This search covers 11 crystals of space group Pn-3m. The aim is a density of 4.0 g/cm³, within 0.2 g/cm³, calculated with LDA in Quantum ESPRESSO 7.5, one crystal after another. The mean atomic mass is already known for every candidate:

\begin{tabular}{lr}
\hline
candidate & mean atomic mass (u) \\
\hline
Na3LiO2 & 17.98 \\
Ag2S & 82.60 \\
Hg2O & 139.06 \\
Li2O & 9.96 \\
Cu2O & 47.70 \\
Ag2Se & 98.24 \\
Ba2ClF3 & 61.18 \\
Ag2O & 77.25 \\
In2O & 81.88 \\
Ni2SiGe3 & 60.56 \\
Na2O & 20.66 \\
\hline
\end{tabular}

Among crystals of space group Pn-3m, a higher mean atomic mass mostly goes with a higher density, according to earlier results. The search uses this to pick candidates.

1. Starting candidate Ag2O. Result: 7.7 g/cm³.
2. Too high. We pick Na2O with a lower mean atomic mass of 20.66 u and obtain 1.7 g/cm³.
3. We fit a straight line to the last two results and find a mean atomic mass of about 42.35 u. Among the rest, Cu2O (47.70 u) is nearest. It gives 6.6 g/cm³.

The search stops here after three runs. The results so far and the search rule put the wanted mean atomic mass between 20.66 u and 47.70 u, but none of the untried candidates falls in that range. The closest result is 1.7 g/cm³ for Na2O.